Looking through crystals that contain sulfur for the required band gap

I have 12 crystals that contain sulfur to choose from, and I want one with a band gap of 2.27 eV within 0.09 eV. I compute the band gap for one candidate at a time, with rMGGAC in VASP. The starting point was a set of structures relaxed earlier with HSE06. Here is the mean atomic mass of every candidate, known in advance.

<table>
<tr><th>candidate</th><th>mean atomic mass (u)</th></tr>
<tr><td>AgGaS2 (I-42d)</td><td>60.4</td></tr>
<tr><td>MgS (zinc blende)</td><td>28.2</td></tr>
<tr><td>RbLiS (P4/nmm)</td><td>41.5</td></tr>
<tr><td>Mg5TeSe2S2 (Cm)</td><td>47.1</td></tr>
<tr><td>GaCuS2 (R-3m)</td><td>49.3</td></tr>
<tr><td>Mg5TeS4 (I4/m)</td><td>37.7</td></tr>
<tr><td>CdS (zinc blende)</td><td>72.2</td></tr>
<tr><td>MgCdS2 (P-4m2)</td><td>50.2</td></tr>
<tr><td>CsRbS (P4/nmm)</td><td>83.5</td></tr>
<tr><td>Mg2CdS3 (Cc)</td><td>42.9</td></tr>
<tr><td>AlGaCu2S4 (I-4)</td><td>44.0</td></tr>
<tr><td>RbKS (P4/nmm)</td><td>52.2</td></tr>
</table>

I used a trend from earlier results for crystals that contain sulfur. Those with a higher mean atomic mass mostly have a smaller band gap. I started with RbKS. Its band gap comes out as 3.23 eV. Since the result is too high, I moved to CdS, whose mean atomic mass is higher at 72.2 u. The result is 2.15 eV. The value is too low. So the next pick is AgGaS2, whose mean atomic mass is lower, at 60.4 u. It gives 2.26 eV. With this result, I have found the crystal I was looking for, after three runs.